Which of 12 crystals that contain aluminium has a transverse speed of sound of 2.93 km/s, within 0.20 km/s? The transverse speed of sound is calculated for one candidate at a time with PBEsol in VASP 6.6.1. The following table gives the known mean atomic mass of each candidate.

```
candidate            mean atomic mass (u)
AlGa2SbP2 (Cm)                         58
AlIn2AsN2 (I-4m2)                      60
Al3Sb2As (Cmcm)                        67
Al2CoCu (Cmme)                         44
Sr2VAlO6 (Fm-3m)                       35
BaAlGeH (P3m1)                         59
NbAl6W (Cmmm)                          55
Sc3AlN4 (P4/mmm)                       27
AlBN2 (R3m)                            16
ZrAl2Cu (P4/nmm)                       52
SrAl2 (cubic Laves)                    47
GaAlAs2 (P-4m2)                        62
```

Among crystals that contain aluminium, a higher mean atomic mass has in earlier results mostly gone together with a lower transverse speed of sound. The search draws on this tendency. The first candidate is Al2CoCu. Its transverse speed of sound comes out as 3.92 km/s. This is too high, so a crystal with a higher mean atomic mass comes next. It is NbAl6W, with a mean atomic mass of 55 u, and it gives 4.04 km/s. Contrary to the rule of thumb, NbAl6W takes the result further from the target. Other factors besides the mean atomic mass must play a part. We go on. Since the value is too high, the next candidate should have a higher mean atomic mass. For Al3Sb2As (67 u), the result is 2.08 km/s. The last two results define a straight line. It reaches the target at a mean atomic mass of roughly 62 u, so GaAlAs2, at 62 u, is next. Its value is 3.02 km/s. The result falls within the tolerance around the target. This crystal is therefore the one looked for, found after four runs.